**Finding the right pressure for a chosen lattice parameter a in SnPbSeS (Amm2)**

We look for the pressure that gives SnPbSeS (Amm2) a lattice parameter a of 4.223 Å, within 0.006 Å. Each run is a PET-OMat-S calculation in UPET 0.3.1. Runs were possible at a fixed set of settings only. These were 0, 2, 4 and 6 GPa.

A first calculation at 0 GPa gives 4.311 Å. The search tries 4 GPa next and gets 4.226 Å. The reason for this choice is simple. The value was too high, and pressure usually shortens the lattice parameters. The target is reached, and the search ends after two runs.